**ZnIn2Te4 (I-4): the pressure required for a prescribed lattice parameter c**

The aim was to find the pressure that brings the lattice parameter c of ZnIn2Te4 (I-4) to 11.97 Å, within a tolerance of 0.06 Å, on the basis of r2SCAN calculations carried out in the unnamed code. Runs can be carried out only at 0, 1.5, 3 and 6 GPa, with no intermediate settings.

A first calculation at 0 GPa gives a value of 12.49 Å.
So far the value is too high. It is known that pressure usually shortens the lattice parameters, and the search therefore continues with 1.5 GPa, for which we obtain 12.29 Å.
The linear estimate based on the last two runs is about 3.9 GPa, and the closest setting that can be used, 3 GPa, gives 12.12 Å.
Moving in the same direction to 6 GPa, since the last step had not gone far enough, we find 11.84 Å.
Although the target of 11.97 Å falls between the results for 3 GPa and 6 GPa, which are neighbours among the available settings, neither lies within the tolerance. We therefore report 6 GPa as the closest setting, with 11.84 Å. A straight line through the two results crosses the target at about 4.6 GPa.